The aim is a formation energy of −1.00 eV/atom (tolerance 0.01 eV/atom) for ScInN2 (C2), to be reached by varying the share of In replaced by Ga. Calculations use PET-OMat-S+D3(BJ) in UPET. Only the settings 0, 33.3, 66.7 and 100 % are admissible for the calculations.

The search begins at 0 %, with a result of −0.96 eV/atom. The first run used a setting at one end of the available range and gave a value above the target, so only settings on one side remain. The next run, at 33.3 %, gives −1.00 eV/atom. The run at 33.3 % gives −1.00 eV/atom, which meets the target of −1.00 eV/atom after two runs.